The density of SiC (zinc blende) as a function of strain along [001] under uniaxial stress: locating the target

We want the strain along [001] under uniaxial stress at which the density of SiC (zinc blende) comes to 3.420 g/cm³, give or take 0.004 g/cm³, and we are finding it with Tersoff in LAMMPS. The available settings are -2.4, -1.2, 0, +1.2 and +2.4 %, and nothing in between can be run.

We started at 0 % and got 3.398 g/cm³. Our current value is too low, and stretching a crystal usually lowers its density. That tells us which side to search, so the next setting was -2.4 %, giving 3.437 g/cm³. Drawing a straight line through the last two results puts the target near -1.4 %. We ran the closest available setting, -1.2 %, and got 3.419 g/cm³. That result falls inside the tolerance, which completes the search.